# Which of the crystals of space group I2_12_12_1 has the wanted density?

The task is to find, among 13 crystals of space group I2_12_12_1, a crystal whose density is 4.2 g/cm³. A deviation of 0.1 g/cm³ is allowed. The calculations use PBE in VASP, one crystal after another.

We start from the mean atomic mass, which is known for all candidates:

| candidate | mean atomic mass (u) |
|---|---|
| InCuSeS | 72.3 |
| InAgTeS | 95.6 |
| ZnPbAsP | 94.6 |
| ZnSiAsP | 49.8 |
| AlGaSbP | 62.4 |
| AlGaAsP | 50.7 |
| In4AsP3 | 78.4 |
| SnSeS | 76.6 |
| AlGaSbAs | 73.3 |
| ZnCdSeS | 72.2 |
| ZrSeS | 67.4 |
| GaAuSeS | 94.4 |
| LiInTeSe | 82.1 |

Among crystals of space group I2_12_12_1, a higher mean atomic mass mostly goes with a higher density. This is known from earlier results, and it guides our choice. The search begins with ZnSiAsP, which gives 4.0 g/cm³. Too low. We move to a higher mean atomic mass and choose AlGaAsP (50.7 u). This gives 3.8 g/cm³. For AlGaAsP the value moved the wrong way. The rule of thumb fails here. The mean atomic mass alone does not decide the result. We continue. We are too low. A crystal with a higher mean atomic mass should help. AlGaSbP has 62.4 u and gives 4.1 g/cm³. The search ends here, since this crystal is the one we looked for.